Searching crystals of space group I-4m2 for a chosen bulk modulus

Among 16 crystals of space group I-4m2, we look for one with a bulk modulus of 190 GPa, within 6 GPa. The bulk modulus is calculated with PET-OMat-S using UPET 0.3.1, for one candidate after another. The table below lists the volume per atom of each candidate, taken from earlier calculations.

| candidate | volume per atom (Å³) |
|---|---|
| Ga2BP3 | 17.480 |
| Si4Ge2SnC3 | 15.558 |
| LaEuV2O8 | 15.213 |
| TiSiO4 | 10.347 |
| NbCoNiSi2 | 12.929 |
| Al6GaSb7 | 30.198 |
| CdCu2O3 | 12.677 |
| GdErV2O8 | 13.843 |
| Ga2InBi2P | 30.945 |
| AlB2AsP2 | 15.318 |
| Si5Ge | 20.886 |
| LiLaSb2O7 | 14.159 |
| LaMnCrGe2 | 18.910 |
| Hg5TeSe2S2 | 30.380 |
| NbSi4C5 | 11.253 |
| MgCd2Te3 | 35.717 |

In earlier results for crystals of space group I-4m2, the volume per atom and the bulk modulus have mostly moved in opposite directions, so that a larger volume per atom usually means a lower bulk modulus. We follow this pattern when choosing the next candidate.

First we calculate NbSi4C5 and obtain 197 GPa. This is above the target. A larger volume per atom should help. NbCoNiSi2 has a volume per atom of 12.929 Å³, and its result is 193 GPa. Since the result lies within the tolerance of the target, this is the crystal we were searching for.